# Worked exercise: searching films with (100) faces for a given ionisation energy

Which of 9 films with (100) faces has an ionisation energy of 7.620 eV, within 0.100 eV? The ionisation energy is calculated with vdW-DF-cx in VASP, one candidate at a time. These calculations start from structures that had already been relaxed with PBEsol. From earlier calculations we already know the band gap of every candidate. These values are collected in the following table.

| candidate | crystal structure | film | band gap (eV) |
|---|---|---|---|
| CsCNO(100) | Pnma | 11.7 Å | 4.02 |
| KLaTi2O6(100) | I-42m | 10.9 Å | 2.43 |
| YSc2In3N6(100) | – | 10 Å, Y at the surface | 0.26 |
| HfTiO4(100) | Pmn2_1 | 3.9 Å | 4.27 |
| SiO2(100) | rutile | 4.2 Å | 4.75 |
| SnPb2TeSe2(100) | Imm2 | 8.7 Å | 0.54 |
| ZrO2(100) | P4_2/nmc | 9.0 Å | 2.98 |
| SiSn(100) | Imm2 | 8.4 Å, H-capped | 1.09 |
| SnSiO4(100) | P-42_1m | 8.9 Å | 2.01 |

We can be guided by a trend seen before in films with (100) faces: those with a larger band gap mostly have a higher ionisation energy. For the first candidate, SiSn(100), we obtain an ionisation energy of 4.633 eV. The value falls short, which points to a crystal with a larger band gap. For CsCNO(100) (band gap 4.02 eV) the calculation yields 5.873 eV. The result is below the target. The next candidate should have a larger band gap, so we take SiO2(100) (4.75 eV) and obtain 8.996 eV. A straight line through the last two results puts the target at a band gap of about 4.43 eV. Of the remaining crystals, HfTiO4(100) comes nearest (4.27 eV), and it gives 7.650 eV. Since this crystal meets the target, the search is finished after four runs.